### Choice of the biaxial strain in the (11-20) plane for a wanted band gap in Li2TaSbO6 (R3)

For Li2TaSbO6 (R3), a band gap of 3.190 eV is wanted, within 0.020 eV. The biaxial strain in the (11-20) plane that gives it is found from RPBE calculations in SIESTA. The crystal structures were relaxed beforehand with PBEsol. This is a different method. Only the settings -1.2, 0, +1.2 and +2.4 % are available for runs.

The search is started at 0 %. The result is 3.101 eV.

The value is too low. Which way to go cannot be told from one run. A second run at -1.2 % gives 3.187 eV. The result is close enough to 3.190 eV, and the search is complete.